**Tuning the band gap of Ga3InO6 (R3) by biaxial strain in the (0001) plane**

For Ga3InO6 (R3), the biaxial strain in the (0001) plane is sought that gives a band gap of 2.24 eV to within 0.03 eV. Each setting is evaluated with LDA in Quantum ESPRESSO 7.5. Because the runs were restricted to 0, +1, +2 and +3 %, intermediate settings are not considered here.

Starting at 0 %, the calculation returns 2.37 eV. Because the opening run at the extreme end of the range already produced a value above the target, the search could move in one direction only. At +1 % the result was 2.22 eV. In total two runs were needed, as this result falls within the tolerance.